# Finding the share of Ca replaced by Mg that gives Ca3N2 (R-3c) a chosen electronic permittivity

The task is to find the share of Ca replaced by Mg at which Ca3N2 (R-3c) has an electronic permittivity of 5.630, within 0.030, using r2SCAN+D4 in the unnamed code. Calculations are available only at 0, 33.3, 83.3 and 100 %.

The first result, at 0 %, is 5.982. At the first setting, which lies at one end of those available, the value is too high. It follows that the next candidate is 33.3 %. This run gives 5.968. Continuing in the same direction, a run at 83.3 % gives 5.637. The search therefore ends, since the result is within the tolerance.

The table below lists all runs in the order in which they were made.

| share replaced (%) | electronic relative permittivity |
|---|---|
| 0 | 5.982 |
| 33.3 | 5.968 |
| 83.3 | 5.637 |